## The mean nearest-neighbour distance of Ti2SiGe (P2/m) as a function of strain along [100] under uniaxial stress

This search seeks the strain along [100] under uniaxial stress for which Ti2SiGe (P2/m) has a mean nearest-neighbour distance of 2.625 Å, with a tolerance of 0.001 Å. Each run is a PBE calculation performed in the unnamed code. Calculations are available only at the following settings: -3.6, -2.4, -1.2 and 0 %.

The initial setting is 0 %. This gives 2.622 Å. The first run lay at the limit of the available settings, and its value is too low. Of the settings left, -1.2 % is taken next. The result is 2.625 Å. With this result inside the tolerance, the search is complete after two runs.